# Finding the pressure that gives Mo (bcc) the wanted phonon-limited resistivity at 300 K

The question is simple to state: what pressure gives Mo (bcc) a phonon-limited resistivity at 300 K of 4.90 μΩ cm, to within 0.06 μΩ cm? Calculations with r2SCAN in the unnamed plane-wave code provide the answer. For this question, I am limited to 0, 5, 10 and 15 GPa.

The first run, at 10 GPa, gives 4.73 μΩ cm. That is too low, and a single run does not tell me which way to go, so I make a second run at 15 GPa. It gives 4.48 μΩ cm.

A linear estimate based on the last two runs gives about 6.6 GPa. Since 5 GPa is the nearest setting available, I run it and find 5.03 μΩ cm. Neither 5 GPa nor 10 GPa gives a result within the tolerance, although the target of 4.90 μΩ cm lies between them and no setting is available in between. The closest is 5 GPa with 5.03 μΩ cm. Interpolating linearly, I estimate that the target is reached at about 7.2 GPa.

I collect every run described above in the following table, in the order in which they were made.

| pressure (GPa) | resistivity from phonons at 300 K (μΩ cm) |
|---|---|
| 10 | 4.73 |
| 15 | 4.48 |
| 5 | 5.03 |